## Locating a chosen density among crystals of space group P4mm

The search concerns 12 crystals of space group P4mm, and the goal is a density of 6.412 g/cm³, within 0.300 g/cm³. With PBEsol in GPAW, the candidates are calculated one at a time.

The following table gives the mean atomic mass, known already, for all candidates.

| candidate | mean atomic mass (u) |
|---|---|
| Li2TaNbO6 | 38.4 |
| K2TaNbO6 | 44.8 |
| TiTaMo2 | 105.2 |
| SrMgTi2O6 | 30.4 |
| CoRuSiGe | 65.2 |
| CaTi2SnO6 | 35.1 |
| CoNiCu3Pt | 83.9 |
| AgBiO2 | 87.2 |
| Cs2KLiCl4 | 56.7 |
| IrWMoO9 | 51.3 |
| Li4Fe4BiAs3 | 57.1 |
| Na2TaNbO6 | 41.6 |

Previous results for crystals of space group P4mm indicate that a higher mean atomic mass mostly comes with a higher density. Candidates are chosen with this in mind.

We begin with Na2TaNbO6, which gives 5.598 g/cm³. The result lies below the target. The next candidate therefore has a higher mean atomic mass, namely IrWMoO9 at 51.3 u, and gives 6.356 g/cm³. With this result inside the tolerance, the search among the crystals stops here.